Here we have 8 crystals that contain tellurium. We want one whose band gap is 3.14 eV, give or take 0.10 eV. The runs use HSE06 in VASP, one candidate at a time. We did not relax the structures again. They had been relaxed with PBE before.

Each candidate's mean atomic mass is known in advance. It is listed below.

\begin{tabular}{lrr}
\hline
candidate & structure & mean atomic mass (u) \\
\hline
Cs2Na2TeS & P4mm & 78.58 \\
Hg5TeSe2S2 & I-4m2 & 135.26 \\
MgTe & zinc blende & 75.95 \\
Zn2TeSe & Pmn2\_1 & 84.33 \\
Cs2TeCl6 & Fm-3m & 67.35 \\
HgZnTe2 & P3m1 & 130.29 \\
TlSbTe2 & R-3m & 145.34 \\
Mg4Te2SeS & P4mm & 57.93 \\
\hline
\end{tabular}

For crystals that contain tellurium, earlier results link mean atomic mass and band gap. Where the mean atomic mass is higher, the band gap is mostly smaller. This helps us pick candidates.

Our first choice is HgZnTe2. The calculated band gap is 0.62 eV. The value is below the target. Next comes Cs2TeCl6, whose mean atomic mass is lower at 67.35 u. The result is 3.58 eV. The straight line through the last two results reaches the target at a mean atomic mass of about 76.71 u, and MgTe (75.95 u) is closest among those left. It gives 3.09 eV. With this crystal the search is complete.